Tuning the volume per atom of Ti2VWO8 (C222) through the strain along [010] under uniaxial stress

The strain along [010] under uniaxial stress is varied until the volume per atom of Ti2VWO8 (C222) lies within 0.010 Å³ of 11.440 Å³. The volume per atom is obtained with PBEsol in VASP. Only the settings 0, +1.2, +2.4 and +3.6 % are available for calculation.

At 0 %, the first run yields 11.371 Å³. The search has so far given a value that is too low. We used the fact that stretching a crystal usually gives it more volume to choose the next setting. That setting is +1.2 %. The result is 11.446 Å³. The deviation from 11.440 Å³ is within the tolerance. In total, the search took two runs. Exactly 11.440 Å³ corresponds to about +1.10 % when interpolated between the runs.